# Tuning the volume per atom of ZnSiP2 (chalcopyrite) by uniaxial strain along x

For ZnSiP2 (chalcopyrite), the volume per atom should reach 18.73 Å³, give or take 0.03 Å³. The setting varied is the uniaxial strain along x, and each run uses PBEsol in the unnamed plane-wave code. Runs are available only at the following settings: -3, -2.25, -1.5, -0.75 and 0 %.

A first run at -3 % yields 18.15 Å³. The value so far is too low. Since stretching a crystal usually gives it more volume, the next setting to try is -1.5 %, and it gives 18.43 Å³. A linear estimate based on the last two runs suggests +0.11 %. Since 0 % is the nearest setting available, that is where the next run goes. It gives 18.71 Å³. That is within the tolerance of the target, so the search ends after three runs in total.